We want the maximum atomic spin moment of Mn2Ni2N (Cmmm) to come to 2.574 μB, give or take 0.008 μB, and we look for the pressure that does this. Each run is an optB88-vdW calculation in SIESTA 5.4.2. Keep in mind that the structures were not relaxed with the same method: the relaxation was done with PBE. Only 0, 3, 6 and 12 GPa can be chosen as settings for a run.

We start at 3 GPa and obtain 2.612 μB. That is too high, and from a single run we cannot tell which way to go. A second run at 6 GPa gives 2.569 μB. With this, we are within the tolerance of the target, and no further runs are needed. Interpolated between the runs, exactly 2.574 μB corresponds to about 5.65 GPa.